The task is to find the biaxial strain in the (001) plane at which MgZn3Te4 (Amm2) has a band gap of 2.343 eV, to within 0.005 eV, using calculations with mBJ in VASP. All calculations start from structures that were relaxed with r2SCAN in a previous step. Keep in mind that runs are available only at -0.75, 0, +0.75 and +1.5 %, so the answer has to be one of these values.

We begin with a run at 0 %, which gives 2.385 eV.

This is too high, and from a single run we cannot tell which way to go, so we make a second run at +1.5 %. It gives 2.281 eV.

Fitting a straight line through the last two runs, we expect the target at about +0.61 %, so the next run is at +0.75 %, the nearest possible setting. It gives 2.341 eV.

This lies within the tolerance of the target, so the search ends here.